For ZnSiO3 (R32), the question is which strain along [11-20] under uniaxial stress gives a volume per atom of 9.340 Å³, to within 0.008 Å³. It is answered with MACE-MPA-0 calculations in MACE 0.3.16. No settings other than 0, +1.5, +3 and +4.5 % are available for calculation.

The first run, at 0 %, gives 9.178 Å³. With the result too low and given that stretching a crystal usually gives it more volume, the search moves to +1.5 %: 9.224 Å³. Drawing a straight line through the last two results gives about +5.3 %, so the next run is at +4.5 %, the nearest setting. It gives 9.342 Å³. That meets the target of 9.340 Å³ within the tolerance, and the search stops after three runs.